Among 17 crystals of 5 elements, I searched for a band gap of 1.3 eV within 0.2 eV, running AM05 in SIESTA for one candidate at a time. All calculations use structures relaxed previously with PBEsol. Mean atomic mass is available for all candidates beforehand:

| candidate | structure | mean atomic mass (u) |
|---|---|---|
| BaAlGaBr2O3 | P-62c | 55 |
| NiPdPt2Si2Ge2 | Pm | 95 |
| Na2BH4ClO4 | P4/nmm | 13 |
| RbKY2Cd2As4 | Cm | 83 |
| LaYCo4Au4As4 | Pm | 111 |
| Mg8Hg4Te7Se4S | P3m1 | 93 |
| Cs4NaLiSb2Cl12 | I4/mmm | 62 |
| AlGaIn4Sb2As4 | P3m1 | 92 |
| Na2AlH4ClO4 | P4/nmm | 15 |
| Al2Ga3InAs2N4 | P1 | 49 |
| Na2InH4ClO4 | P4/nmm | 22 |
| Cs4LiV2AgO8 | Cm | 55 |
| Sr3LaTaAl3O12 | Amm2 | 43 |
| BaLaPbPO6 | F-43m | 61 |
| Mg2HgTeSeS | Pm | 81 |
| CoPdPt2Si2Ge2 | Pm | 95 |
| Ba2Mn2Se2OF2 | I4/mmm | 66 |

For crystals of 5 elements, previous results show a trend: higher mean atomic mass, mostly smaller band gap. The choice of candidates follows it. Na2AlH4ClO4 first: 4.7 eV. Since the value is too high, a higher mean atomic mass is needed. Mg2HgTeSeS, with 81 u, gives 0.8 eV. Linear estimate from the last two points: mean atomic mass about 73 u. Nearest candidate left: Ba2Mn2Se2OF2 at 66 u. Result: 0.0 eV. For Ba2Mn2Se2OF2 the value moved away from the target. The tendency with mean atomic mass does not hold here. Since the value is too low, a lower mean atomic mass is needed. Al2Ga3InAs2N4, with 49 u, gives 1.3 eV. That is close enough to 1.3 eV to be within the tolerance, so this crystal is the one sought.